Calculations with optB88-vdW in SIESTA 5.4.2 serve to locate the biaxial strain in the (11-20) plane at which MnB2 (P6/mmm) reaches a maximum atomic spin moment of 1.716 μB, within 0.008 μB. Relaxation of the crystal structures had been done beforehand with PBE. The available settings were limited to -3.6, -2.4, -1.2 and 0 %.

At −1.2 %, the first run yields 1.766 μB. This is too high, and one run does not show which way to go, so a second run is made at 0 %. It gives 1.817 μB.

Linear estimation from the last two runs gives about −2.4 %. At −2.4 %, the closest setting available, the result is 1.716 μB. That result lies close enough to 1.716 μB, so no further run is needed.